Of 9 single layers that contain chlorine, the aim was to identify one with an ionisation energy of 6.41 eV, to within 0.06 eV. The ionisation energy was obtained with PBEsol in VASP, candidate by candidate. Relaxation of the crystal structures had been carried out beforehand with PBE.

The table below lists the band gap of the candidates, as obtained in earlier calculations.

<table>
<tr><th>candidate</th><th>band gap (eV)</th></tr>
<tr><td>MgBeCl4</td><td>5.8</td></tr>
<tr><td>MgZnCl4</td><td>4.4</td></tr>
<tr><td>Mg2ZnCl6</td><td>4.7</td></tr>
<tr><td>ZnCd2Cl6</td><td>3.9</td></tr>
<tr><td>MnZnCl4</td><td>1.8</td></tr>
<tr><td>MgCdCl4</td><td>4.1</td></tr>
<tr><td>MgMnZn2Cl8</td><td>2.1</td></tr>
<tr><td>LiBiCl4</td><td>2.8</td></tr>
<tr><td>Ca2ZnCl6</td><td>4.2</td></tr>
</table>

In selecting candidates, I relied on the trend found earlier for single layers that contain chlorine: those with a larger band gap mostly showed a higher ionisation energy. The first candidate was ZnCd2Cl6, whose ionisation energy came out as 7.93 eV. As the result lay above the target, MnZnCl4 was taken next for its smaller band gap of 1.8 eV, and it gave 6.39 eV. The search therefore ended with this crystal, which came within the tolerance of the target.